Suppose we need Nb (Pm-3m) with a pressure of -12 GPa, within 2 GPa. Which volume per atom achieves this? Calculations with RPBE in VASP will tell. Calculations are available only at the following settings: 18.053, 18.874, 19.695, 20.515, 21.336 and 22.977 Å³.

To start, we try 18.053 Å³, which gives 20 GPa. Physics tells us that a smaller volume means a higher pressure. With the current value too high, the search moves to 20.515 Å³, which gives 0 GPa.

Drawing a straight line through the last two points gives an estimate of about 21.99 Å³. We run the nearest setting, 21.336 Å³, and get -5 GPa. Fitting a straight line to the last two results puts the target at roughly 22.49 Å³. Running at 22.977 Å³, the nearest setting, gives -12 GPa. This is within the tolerance, so the search ends.